Task: among 10 films with (111) faces, find one with a surface energy of 3.23 J/m² to within 0.10 J/m². Candidates are calculated one after another with PBEsol in Quantum ESPRESSO. For a start, here is the mean nearest-neighbour distance of each candidate from earlier calculations.

```
candidate      crystal structure    film  mean nearest-neighbour distance (Å)
Ge(111)                    Pm-3m   9.2 Å                               2.6032
TaCo3(111)            Cu3Au type   4.1 Å                               2.4203
Co(111)                      fcc   8.0 Å                               2.3940
Li2S(111)           antifluorite  16.4 Å                               2.4315
Fe(111)                      bcc   8.1 Å                               2.3506
Mg2Sn(111)          antifluorite   7.8 Å                               2.8594
Ir(111)                      fcc   8.8 Å                               2.6742
Rb2SbBr6(111)              Fm-3m  12.3 Å                               2.8883
SrCl2(111)              fluorite  16.0 Å                               2.9816
Al(111)                      fcc   7.0 Å                               2.8214
```

Among films with (111) faces, a larger mean nearest-neighbour distance mostly goes with a lower surface energy in earlier results. We use that to guide the choice.

We started with Ir(111). Its surface energy comes out at 2.60 J/m². That falls short. Trying a smaller mean nearest-neighbour distance with Ge(111) (2.6032 Å) gives 0.99 J/m². The result for Ge(111) goes against the guide, so there is more at play than mean nearest-neighbour distance. We keep going. Since the result is too low, we go to a smaller mean nearest-neighbour distance: Co(111), at 2.3940 Å, gives 2.43 J/m². Too low, so we chose Fe(111), with a smaller mean nearest-neighbour distance of 2.3506 Å. It gives 3.19 J/m². So this crystal is the one the search was after. Done after four runs.